### Biaxial strain in its plane as a control on the work function of NbMoS4 (single layer)

We ask at which biaxial strain in its plane the work function of NbMoS4 (single layer) reaches 6.016 eV, within 0.004 eV, and answer this with PBE calculations in GPAW 26.7.0 with local orbitals. Calculations are available only at the following settings: -2, -1, 0, +1 and +2 %.

We begin at 0 %, where the calculation yields 6.057 eV. This is too high, and a single run does not show which way to go, so a second run is made at −1 %. It gives 6.037 eV. A straight line through the last two runs reaches the target at about −2.0 %. The nearest available setting is −2 %, which gives 6.018 eV. With the result now inside the tolerance, the search ends. It required three runs in all.